Screening crystals that contain tin for a given band gap

This section searches 13 crystals that contain tin for a band gap of 1.342 eV within 0.070 eV, calculating one candidate after another with WC in GPAW 26.7.0. The geometries were taken from a prior relaxation with PBE.

For every candidate the mean atomic mass is available in advance:

```
candidate           mean atomic mass (u)
TiSnSe4 (I-4)                       80.4
TaFeSn2O6 (P4/mmm)                  57.0
SnPbBiSb (R3m)                     164.2
In2GeSnO7 (Cm)                      48.5
HfSiGe3SnAs8 (Pm)                   81.6
HfSiGe3SnN8 (Pm)                    46.8
HfSi2SnSe8 (Pmmm)                   82.1
Si2GeSnO8 (Pmmm)                    31.3
GeSnN2 (Ima2)                       54.8
Sn2SbBr (R-3m)                     109.8
GeSn2Te2Se (P3m1)                  107.4
In5Sn (R32)                        115.5
Si3SnO8 (C2/m)                      27.6
```

For crystals that contain tin, earlier results indicate that the band gap is mostly smaller where the mean atomic mass is higher. The search uses this as a guide.

Run 1: Sn2SbBr, 0.000 eV. Since the value lies below the target, GeSnN2 is chosen for its lower mean atomic mass of 54.8 u. It yields 0.744 eV. The result falls short of the target. The next candidate has a lower mean atomic mass: Si2GeSnO8 (31.3 u), giving 1.739 eV. A linear estimate gives about 40.7 u for the mean atomic mass required. Among the candidates not yet calculated, HfSiGe3SnN8 is closest at 46.8 u. Its result is 1.406 eV. HfSiGe3SnN8 meets the target with 1.406 eV.